For Ga3AlN4 (P-43m), the task is to locate the biaxial strain in the (001) plane that gives a minimum direct gap of 2.451 eV, with a tolerance of 0.010 eV. The runs are done with PBEsol in SIESTA. It is worth keeping in mind that the runs are limited to a fixed set of settings, namely -2, -1, 0, +1 and +2 %.

Our first run is at 0 %. It gives 2.417 eV. Too low, then. To learn which way to go, a second run is made at +1 %, and it gives 2.293 eV. Since the last step took us the wrong way, we go to the other side, to −2 %, and obtain 2.490 eV. Drawing a straight line through the last two results, we expect the target near −1.4 %. We run the closest available setting, −1 %, and obtain 2.454 eV. This agrees with the target within the tolerance, which concludes the search.